## Selecting from crystals of space group Immm that contain nitrogen by Young's modulus

This search covers 10 crystals of space group Immm that contain nitrogen. It seeks a Young's modulus of 140.94 GPa (tolerance 6.00 GPa) and calculates it with PBEsol in Quantum ESPRESSO 7.5 for one candidate at a time.

Candidates and their volume per atom, known from earlier calculations:

```
candidate	volume per atom (Å³)
GaIn2N3	11.6
Sc2AlN3	10.3
ScIn2N3	12.1
YSc2N3	12.2
Sc2GaN3	10.6
Y2Sc3N5	12.4
Al2GaN3	8.7
Sc2InN3	11.6
YIn2N3	13.1
Hf2TeN2	18.9
```

Earlier results show a pattern for crystals of space group Immm that contain nitrogen. Those with a larger volume per atom mostly have a lower Young's modulus, which guides the next pick.

For Sc2AlN3, the first candidate, the result is 386.44 GPa. The result exceeds the target, so the search moves to a larger volume per atom: Hf2TeN2 (18.9 Å³) yields 142.75 GPa. This is the crystal that was sought, and the search ends.